Selection of a crystal from crystals of space group P4mm by its volume per atom

Among 12 crystals of space group P4mm, we look for a volume per atom of 13.633 Å³, within 0.400 Å³, by computing one candidate at a time with SevenNet-0+D3(BJ) in SevenNet 0.13.0.

All candidates come with a known mean atomic mass, given in the following table.

| candidate | mean atomic mass (u) |
|---|---|
| MgPbO2 | 66 |
| SrCa2SnF8 | 37 |
| BaCaTi2O6 | 37 |
| SrTiO3 | 37 |
| SrTaNO2 | 63 |
| BaTi2PbO6 | 54 |
| CaTiO3 | 27 |
| K2TaNbO6 | 45 |
| PrBiS2Cl2 | 81 |
| BaTaNO2 | 73 |
| PbTiO3 | 61 |
| ZrPbI2O2 | 97 |

We select candidates using earlier results for crystals of space group P4mm, in which a higher mean atomic mass mostly accompanies a larger volume per atom.

The first candidate is ZrPbI2O2, whose volume per atom comes out at 22.878 Å³.

Since the result is too high, the next candidate has a lower mean atomic mass. K2TaNbO6 (45 u) gives 13.086 Å³.

From a straight line through the two most recent results, the target corresponds to a mean atomic mass of about 48 u. The closest remaining crystal is BaTi2PbO6 (54 u), with a result of 12.736 Å³.

Contrary to the rule of thumb, BaTi2PbO6 takes the value further from the target. The mean atomic mass evidently does not decide the outcome alone, and the search goes on. To bring the value up, we move to PbTiO3, which has a higher mean atomic mass (61 u). Its result is 12.826 Å³.

Since the result is too low, the next candidate has a higher mean atomic mass. MgPbO2 (66 u) gives 16.967 Å³.

A straight line through the last two results puts the target at a mean atomic mass of about 62 u. Of the remaining candidates, SrTaNO2 comes closest (63 u) and gives 13.363 Å³.

This crystal is therefore the one we look for, and the search ends.